We sought the biaxial strain in the (001) plane at which Al6CoRhRu4 (P4mm) had a mean nearest-neighbour distance of 2.588 Å, within 0.001 Å, and answered the question with PBE in SIESTA. Calculations could be performed at 0, +0.75, +1.5 and +2.25 %, and at these settings alone.

The value obtained in the first run, at 0 %, was 2.580 Å. Because stretching a crystal usually moves its atoms apart, and the value up to this point was too low, +0.75 % was taken as the next setting. It yielded 2.588 Å. This lay within the tolerance of the target, and the search ended there after two runs.